What we want is the strain along [010] under uniaxial stress at which Cr2Mo2C3 (C2/m) has a transverse strain of 0.30 %, give or take 0.05 %. To find it, we run SevenNet-l3i5 calculations in SevenNet. Before guessing, remember that the setting can only be -1.5, -0.75, +0.75 and +1.5 %, because those are the runs we are able to do.

Our first run is at +0.75 %, and it returns -0.25 %.

We are too low at this point. The physics helps here: a crystal that is stretched in one direction usually shrinks across it. So we move to -1.5 %, and that gives 0.48 %.

If the change were linear, the target would be at about -0.95 %. Nearest to that is -0.75 %, and the run there gives 0.27 %.

So we are within the tolerance of the target and can stop here.